Runs with PBE in VASP are used to determine the pressure at which NiPt2IrSi4 (Pm) has a lattice parameter b of 3.43 Å, within 0.01 Å. Results can only be obtained for 0, 4, 8 and 16 GPa.

Starting at 0 GPa, the result is 3.53 Å. At this stage the result is too high. It is known that pressure usually shortens the lattice parameters, so the search moved to 4 GPa, which gave 3.50 Å. A linear estimate from the last two runs puts the target at roughly 13.3 GPa. The closest setting available is 16 GPa, and it gives 3.43 Å. As this is within the tolerance around the target, the search ends.